For NiCuTeSe (R3m), the pressure was sought at which the mean nearest-neighbour distance equals 2.498 Å, within 0.004 Å. The answer was obtained from PBEsol calculations in SIESTA 5.4.2. The answer has to be looked for among 0, 4, 8 and 12 GPa, since runs are possible at these settings only.

At 0 GPa, the first run gave 2.527 Å.

It is known that pressure usually brings the atoms closer together. With the current value too high, the search was therefore moved to 8 GPa, where 2.475 Å was found.

By a linear estimate through the last two runs, about 4.5 GPa would be needed. At 4 GPa, the nearest setting available, 2.500 Å was obtained.

This lies within the tolerance, and the search was stopped after three runs.